## Search for the thickness of a film with (110) faces at which MgHgTe2 (I-42d) reaches a target band gap

For MgHgTe2 (I-42d), the thickness of a film with (110) faces is varied until the band gap comes within 0.010 eV of 2.507 eV, with each setting calculated in the unnamed code at the HISS level. These calculations were performed on structures that had already been relaxed at the HSE06 level. Only the settings 6.8, 9.1, 11.4 and 13.7 Å are available for runs.

A first calculation at 13.7 Å yields 2.321 eV. The first run was made at the extreme setting of the range, and the value obtained there was too low. Only settings on one side remain, so 9.1 Å is run next. It gives 2.503 eV. This is within the tolerance around the target of 2.507 eV, and the search is ended after two runs.